The task is to find out at which biaxial strain in the (100) plane the mean nearest-neighbour distance of AlGaInSb3 (Imm2) equals 2.703 Å, within 0.002 Å, using calculations with PET-OMat-S in UPET. For this question, the runs are limited to -2, -1, 0, +1 and +2 %. Other settings cannot be computed here.

At 0 %, the first calculation gives 2.733 Å. The value so far is too high. Since stretching a crystal usually moves its atoms apart, the next run uses −1 %, and it gives 2.718 Å. The linear estimate from the last two runs is about −2.0 %. The closest setting we can use is −2 %, which gives 2.703 Å. Good, that lies within the tolerance of the target value. The search ends here.

Below you will find all of the runs above, listed in the order in which they were done.

| strain (%) | mean nearest-neighbour distance (Å) |
|---|---|
| 0 | 2.733 |
| −1 | 2.718 |
| −2 | 2.703 |